The density is to be 9.852 g/cm³, within 0.400 g/cm³, for one of 9 crystals of space group C2/m. Candidates are calculated singly with PET-OMat-S, using UPET 0.3.1. The table gives the known mean atomic mass of each candidate.

```
candidate  mean atomic mass (u)
Ta5WC6                     96.7
V5SnN6                     38.1
Ni3Sn2Bi2                 118.8
Zn2As2O7                   35.7
VAu4                      167.8
Zn2CdC3N6                  30.3
Si7Ge                      33.7
Ru3OsAs8                   91.1
Co7Rh                      64.4
```

We are guided by earlier results for crystals of space group C2/m: where the mean atomic mass is higher, the density is mostly higher as well.

The calculation for Ru3OsAs8, taken first, gives 8.768 g/cm³. Too low, so Ni3Sn2Bi2 is tried next, with its higher mean atomic mass of 118.8 u. Result: 9.998 g/cm³. That matches the target within the tolerance, and the search is complete after two runs.